In this example we have 14 crystals of space group I-42d and want to find one whose Debye temperature is 846.48 K, within 10.00 K. The Debye temperature is calculated for one candidate at a time, using SevenNet-l3i5 in SevenNet. The table below lists the mean nearest-neighbour distance of all candidates, taken from calculations done earlier.

\begin{tabular}{lr}
\hline
candidate & mean nearest-neighbour distance (Å) \\
\hline
ZnSnAs2 & 2.5406 \\
CuGeP2 & 2.3029 \\
MgSiAs2 & 2.4499 \\
CdSiAs2 & 2.4655 \\
CdSiSb2 & 2.6781 \\
MgHfAs2 & 2.6112 \\
CdSnAs2 & 2.6707 \\
In2SnTe & 2.8897 \\
MgSiN2 & 1.8496 \\
ZnBeS2 & 2.1793 \\
GeSn2N4 & 1.9518 \\
MgSiP2 & 2.3382 \\
MnCdTe2 & 2.7845 \\
Ga2AsP & 2.4088 \\
\hline
\end{tabular}

Earlier results for crystals of space group I-42d show that those with a larger mean nearest-neighbour distance mostly have a lower Debye temperature, and we can use this to guide our choice.

For In2SnTe, the first candidate, the result is 106.56 K. This is too low, so we next try a crystal with a smaller mean nearest-neighbour distance: MgSiN2, whose mean nearest-neighbour distance is 1.8496 Å. It gives 843.29 K. With this result we have found the crystal we were after, and no further calculations are needed. In total, the search for 846.48 K took two runs.